### Searching crystals of space group Pm for a given band gap

The question is which of these 11 crystals of space group Pm has a band gap of 0.942 eV, within 0.060 eV. The band gap is calculated with HSE06@PBE in GPAW, one candidate at a time. Before these calculations, the structures had been relaxed with PBE.

The table below gives the known mean atomic mass of each candidate.

| candidate | mean atomic mass (u) |
|---|---|
| Al4GaInN6 | 31.38 |
| Zr2As3PS12 | 45.72 |
| ZrSiGe3SnN8 | 40.57 |
| GaInN2 | 53.14 |
| Cs3KAg2Sb2 | 112.14 |
| Mg3Cd5Te8 | 103.49 |
| Mg2ZnCdO4 | 36.30 |
| Al2In2SbAsP2 | 67.78 |
| Al2GaInP4 | 45.30 |
| AlGa6InP8 | 50.50 |
| GaIn2BN4 | 45.78 |

In earlier results for crystals of space group Pm, the mean atomic mass and the band gap mostly move in opposite directions. A higher mean atomic mass therefore points to a smaller band gap, and that guides the choice.

For Zr2As3PS12, the first candidate, the result is 1.908 eV. The result is above the target, so I moved to a crystal with a higher mean atomic mass, namely Al2In2SbAsP2 at 67.78 u. It gives 0.936 eV. The value is acceptably close to 0.942 eV, which makes this crystal the answer.